We calculate the volume per atom of Al3As2P (P3m1) with PBEsol in VASP at several values of the biaxial strain in the (0001) plane until it equals 22.400 Å³ within 0.020 Å³. Runs can be made at 0, +0.5, +1 and +1.5 % only.

First, at 0 %, the result is 22.070 Å³.

The value is too low. Since stretching a crystal usually gives it more volume, the next setting is +0.5 %, which gives 22.231 Å³.

Drawing a straight line through the last two results gives roughly +1.02 %. The closest setting, +1 %, yields 22.393 Å³.

The result is close enough to 22.400 Å³, so the search is complete after three runs.